### Finding the pressure that gives MgCdSeS (P3m1) a chosen mean nearest-neighbour distance

The question is which pressure brings the mean nearest-neighbour distance of MgCdSeS (P3m1) to 2.517 Å, within 0.004 Å. Calculations with AM05 in SIESTA answer it. The set of possible settings is limited to 0, 1.5, 3 and 6 GPa.

At 1.5 GPa, the first result is 2.495 Å.

So far the result is too low. Since pressure usually brings the atoms closer together, the next setting is 0 GPa. It gave 2.517 Å. This is close enough to 2.517 Å. The search is complete.